### Selecting from crystals that contain indium by band gap

Using SIESTA with PW91, we screen 12 crystals that contain indium one by one for a band gap of 2.87 eV within 0.10 eV. Before these calculations, each structure was relaxed with PBEsol.

For guidance, the mean atomic mass of each candidate is listed:

```
candidate	structure	mean atomic mass (u)
GaInN2	Cm	53
GaInAsN	P3m1	68
GaIn2SbAs2	P3m1	95
MnIn4FeO8	F-43m	50
Sc2AlInN4	R3m	36
Sc2Al3In2N7	Cm	36
AlGaInP3	C222_1	51
GaInB2N4	I-4	33
Ga3InN4	C2/m	48
Ti6InSn	P-6m2	65
In2Si2O7	C2/m	36
Al3GaIn2P6	Cm	47
```

The choice is guided by earlier results for crystals that contain indium: those with a higher mean atomic mass mostly have a smaller band gap.

The first candidate, GaInN2, gives 0.57 eV. The result falls short of the target. Next is GaInB2N4, with a lower mean atomic mass of 33 u, which yields 2.85 eV. This is the crystal sought, found after two runs.